At what pressure does the mean nearest-neighbour distance of Ni3Pd3Si2Ge (P-6) come to 2.341 Å, within 0.002 Å? Calculations with PBEsol in VASP 6.6.1 answer this. The available settings are limited to 0, 4, 8, 12 and 16 GPa.

Starting at 0 GPa, the result is 2.368 Å. Our current value is too high, and pressure usually brings the atoms closer together. The search therefore moves to 8 GPa, which gives 2.341 Å. This lies within the tolerance around the target of 2.341 Å, and the search stops after two runs.